Exercise: finding a target formation energy among crystals that contain tin

Using SIESTA 5.4.2 with PBEsol, we calculate the formation energy of 12 crystals that contain tin, one at a time, looking for a value of −0.59 eV/atom within 0.09 eV/atom.

The table below lists the mean nearest-neighbour distance of every candidate, taken from earlier calculations.

```
candidate              mean nearest-neighbour distance (Å)
CuSn4 (I4/mmm)                                      2.9876
LiPd2Sn (Heusler)                                   2.7189
Sn3Pb (I-42d)                                       3.0474
LiGaSnS4 (I-4)                                      2.3444
In3Sn (Cmmm)                                        3.2957
NiCuSn2 (P-3m1)                                     2.5603
ScInSn (half-Heusler)                               2.9638
Sc2Co2SiSn (Fmm2)                                   2.5187
Zn2Cd2GeSnO8 (Pmm2)                                 2.0001
Ba2ZrSnO6 (P4/mmm)                                  2.2520
HfSiSn2O8 (P-1)                                     1.9084
MgIn2SnN4 (Pm)                                      2.0989
```

Earlier results for crystals that contain tin show that those with a larger mean nearest-neighbour distance mostly have a higher formation energy, and we use this to guide the choice. For Sn3Pb, the first candidate, the calculated formation energy is 0.02 eV/atom. The result is above the target, so we move to a crystal with a smaller mean nearest-neighbour distance. We choose LiPd2Sn (2.7189 Å), which gives −0.64 eV/atom. That is within the tolerance, so the search ends here after two runs.